Among 8 crystals of space group Cmcm, we look for one with an effective hole mass of 1.603 mₑ, to within 0.050 mₑ. Candidates are calculated one after another with PBEsol in SIESTA. Earlier calculations give the minimum direct gap of each candidate:

| candidate | minimum direct gap (eV) |
|---|---|
| SrAgPO4 | 2.801 |
| ZnSi2O5 | 4.343 |
| AgAuS | 0.505 |
| Na2SnO3 | 1.896 |
| CaAgPO4 | 2.902 |
| SrO2 | 2.916 |
| Sc2SnO5 | 3.390 |
| CdAgPO4 | 1.683 |

Among crystals of space group Cmcm, a larger minimum direct gap mostly goes with a larger effective hole mass, as earlier results show. The search uses this to pick candidates.

First comes SrO2, whose effective hole mass is 1.504 mₑ.

The value falls short of the target. A crystal with a larger minimum direct gap is next, Sc2SnO5 with 3.390 eV, and it gives 1.570 mₑ.

That meets the tolerance. The search ends here after two runs.